### The strain along [111] under uniaxial stress at which AlSb (zinc blende) attains a specified volume per atom

At which strain along [111] under uniaxial stress does the volume per atom of AlSb (zinc blende) reach 30.63 Å³, within 0.02 Å³? This is determined here through PET-OMat-S calculations in UPET. Only the settings 0, +0.75, +1.5 and +2.25 % are accessible to the calculations.

The run at +0.75 % returns 30.36 Å³. At this stage the result is too low. It is known that stretching a crystal usually gives it more volume. The search therefore moves to +2.25 %, where the value is 30.64 Å³. The value is sufficiently close to the target of 30.63 Å³, and the search is complete after two runs.